The aim here is a Fermi velocity of 6.29 ×10⁵ m/s for HgSe (rock salt), accurate to 0.03 ×10⁵ m/s, and the setting to vary is the pressure. All runs use r2SCAN in GPAW. It is worth stating the constraint explicitly: the only settings available for runs are 0, 1.5, 3, 4.5 and 6 GPa.

A first run at 1.5 GPa yields 6.14 ×10⁵ m/s. The result lies below the target, and one run alone does not tell us the direction. At 0 GPa we get 5.96 ×10⁵ m/s. If we draw a straight line through the last two points, it meets the target near 2.8 GPa. We take 3 GPa, the closest setting we have, and obtain 6.30 ×10⁵ m/s. This result is within the tolerance, so the search is finished.